Problem: find the pressure for which the mean nearest-neighbour distance of WMoN2 (P-3m1) equals 2.159 Å within a tolerance of 0.001 Å. Calculations use PET-OMAD-S in UPET. Consider only 0, 4, 8 and 16 GPa, since runs at any other setting are not possible here.

Start with 0 GPa. The result is 2.166 Å. The value so far is too high. Since pressure usually brings the atoms closer together, the next setting is 8 GPa. It gives 2.151 Å. A linear estimate based on the last two runs gives about 3.7 GPa. At 4 GPa, the nearest available setting, the result is 2.158 Å. This meets the target of 2.159 Å within the tolerance. The search ends after three runs.